At which biaxial strain in the (100) plane does the in-plane stress of SiGe2Sn (Pm) reach 2.14 GPa, within 0.20 GPa? r2SCAN calculations in VASP 6.6.1 answer this. Calculations are limited to the settings -1.5, -0.75, +0.75 and +1.5 %.

At -1.5 %, the first result is -2.35 GPa. The current result is too low. Because more stretching needs more tensile stress, the step goes to +0.75 %. It gives 1.05 GPa. From a straight line through the last two points, the target lies at about +1.47 %. At +1.5 %, the nearest available setting, the run gives 2.06 GPa. The result is close enough to 2.14 GPa, and the search ends here.